A search among crystals that contain aluminium for a given band gap

The goal was to identify which of 11 crystals that contain aluminium has a band gap of 2.8 eV to within 0.1 eV. For this purpose, the band gap was calculated with G0W0@PBE in VASP 6.6.1, one candidate after another. The crystal structures used in these calculations had been relaxed beforehand with PBEsol.

As a guide to the search, the table below lists the mean atomic mass of each candidate, which is already known.

| candidate | mean atomic mass (u) |
|---|---|
| Al3InO6 (Pm) | 29.18 |
| AlAgO2 (P6_3/mmc) | 41.71 |
| LiAlC (P6_3/mmc) | 15.31 |
| Al2GaInAs3P (Pm) | 61.78 |
| AlGa3AsP3 (P3m1) | 50.50 |
| Al3As2P (I-4m2) | 43.63 |
| AlIn2N3 (Immm) | 49.77 |
| AlBN2 (Pmn2_1) | 16.45 |
| GaAl3N4 (Pm-3m) | 25.84 |
| Al2SeS (Pmn2_1) | 41.25 |
| CaZrAl2O6 (P4/mmm) | 28.13 |

Earlier results for crystals that contain aluminium link a higher mean atomic mass to a smaller band gap in most cases, and this tendency served as a guide in choosing among them.

The initial calculation, for GaAl3N4, gives 3.3 eV.

The value exceeds the target, and we therefore selected Al3InO6, whose mean atomic mass of 29.18 u is higher. Its calculation gives 4.4 eV.

Contrary to the rule of thumb, the result for Al3InO6 moved away from the target, indicating that the mean atomic mass is not the sole factor, and the search continued with the remaining candidates. As the value lies above the target, the search continued with AlIn2N3, which has a higher mean atomic mass of 49.77 u and gives 1.7 eV.

A straight line through the last two results puts the target at a mean atomic mass of about 41.38 u. Of the candidates left, Al2SeS comes nearest, with 41.25 u. It gives 2.7 eV.

For Al2SeS, we obtain 2.7 eV, which meets the target, so no further candidates were calculated beyond the four runs already made.